## Screening crystals that contain zirconium for a target elastic constant C11

This section follows a search through 13 crystals that contain zirconium for an elastic constant C11 of 315 GPa, with a tolerance of 8 GPa, where each candidate was calculated in turn with r2SCAN+rVV10 in the unnamed code.

For each candidate, the formation energy is already known from previous calculations and is shown below.

```
candidate,structure,formation energy (eV/atom)
La2Zr2O7,Fd-3m,-3.8572
ZrTiSnPbO6,R3m,-2.6354
ZrTiSn2O6,R3m,-2.6057
Zr2SeS3,P3m1,-1.8017
ZrC,rock salt,-1.0775
ZrMoS4,P-6m2,-1.2654
Ca2ZrTiO6,P4/mmm,-3.4258
Li2ZrWO6,P4/m,-2.6565
Sr2ZrTiO6,P4/mmm,-3.5517
ZrWTe2S2,P-6m2,-0.7209
Mg2ZrTiO6,P4/mmm,-2.7503
ZrTiPb2O6,P4/mmm,-2.6407
Lu2Zr2O7,Fd-3m,-3.7699
```

Since earlier results for crystals that contain zirconium mostly pair a higher formation energy with a lower elastic constant C11, candidates were chosen with this in mind.

1. Zr2SeS3 is taken first, and its elastic constant C11 comes to 136 GPa.
2. As the result falls short of the target, Lu2Zr2O7, with a lower formation energy of -3.7699 eV/atom, is calculated next and gives 337 GPa.
3. A linear estimate from the two latest results places the target near a formation energy of -3.5545 eV/atom, so Sr2ZrTiO6, whose formation energy of -3.5517 eV/atom is the closest among those remaining, is next. It gives 325 GPa.
4. A linear estimate based on the last two results suggests a formation energy of about -3.3699 eV/atom. The nearest remaining candidate is Ca2ZrTiO6, at -3.4258 eV/atom, with a result of 316 GPa.

The value is close enough to 315 GPa to identify this crystal as the one sought, after four runs.